### Cu (fcc): adjusting pressure to reach a chosen shortest interatomic distance

Using PBEsol in the unnamed plane-wave code, we look for the pressure at which the shortest interatomic distance of Cu (fcc) comes to 2.286 Å, with a tolerance of 0.010 Å. The calculations are possible at -2, -1, 0, 3, 15, 30, 50, 75 and 100 GPa and at no other setting.

The first run, at 3 GPa, gives 2.506 Å. So far the result is too high. We know that pressure usually brings the atoms closer together. This points to 15 GPa, which yields 2.459 Å. A linear estimate from the last two points puts the target at about 59.2 GPa. The closest setting available is 50 GPa, and it yields 2.368 Å. From a linear estimate based on the last two runs, we expect the target near 81.5 GPa. We run at 75 GPa, the closest available setting, and obtain 2.323 Å. The last two runs suggest, by a straight line, that the target lies at about 95.6 GPa. We therefore run at 100 GPa, the closest available choice, and get 2.288 Å. Since the value is within the tolerance, the search ends.